## Search over share of Sn replaced by Si for the target density of MgSnN2 (R3m)

This entry tracks a search for the share of Sn replaced by Si that brings the density of MgSnN2 (R3m) to 4.9 g/cm³, within 0.1 g/cm³, using PBE calculations in the unnamed plane-wave code. Bear in mind that we can only look at 0, 25, 50, 75 and 100 %, since those are the settings for which runs can be done here.

At 75 %, the starting point, the result is 3.6 g/cm³. This falls short of the target, but a single run cannot tell which way to go. A second run at 50 % gives 4.1 g/cm³. A straight-line estimate through the last two runs lands at about 10 %. Since 0 % is the nearest available setting, that was run next, giving 4.9 g/cm³. That meets the target within the tolerance, which ends the search after three runs.

For reference, here are the runs from this entry in the order in which they were done.

| share replaced (%) | density (g/cm³) |
|---|---|
| 75 | 3.6 |
| 50 | 4.1 |
| 0 | 4.9 |